Among 11 crystals of space group Fm-3m that contain oxygen, one with a volume per atom of 33.99 Å³, within 0.10 Å³, was sought by calculating candidates in sequence with SevenNet 0.13.0 and SevenNet-0.

The following table gives the known mean atomic mass for every candidate.

<table>
<tr><th>candidate</th><th>mean atomic mass (u)</th></tr>
<tr><td>Ba2NaReO6</td><td>58</td></tr>
<tr><td>BaSrZr2O6</td><td>50</td></tr>
<tr><td>Sr2ZrHfO6</td><td>54</td></tr>
<tr><td>BaSrTi2O6</td><td>42</td></tr>
<tr><td>Sr2CrGeO6</td><td>40</td></tr>
<tr><td>Ba6SnPbO2</td><td>118</td></tr>
<tr><td>TiTaSn2O6</td><td>56</td></tr>
<tr><td>CaTi2SnO6</td><td>35</td></tr>
<tr><td>Ca2TiMnO6</td><td>28</td></tr>
<tr><td>BaSrHf2O6</td><td>68</td></tr>
<tr><td>BaCaSn2O6</td><td>51</td></tr>
</table>

Among crystals of space group Fm-3m that contain oxygen, a higher mean atomic mass has mostly gone with a larger volume per atom in earlier results. This guided the choice of candidates. A first calculation for BaSrZr2O6 gave 15.10 Å³. This is too low, so I turned to a crystal with a higher mean atomic mass: Ba6SnPbO2, whose mean atomic mass is 118 u. It gave 33.99 Å³. Its value matches the target of 33.99 Å³ within the tolerance, so this is the crystal I was looking for.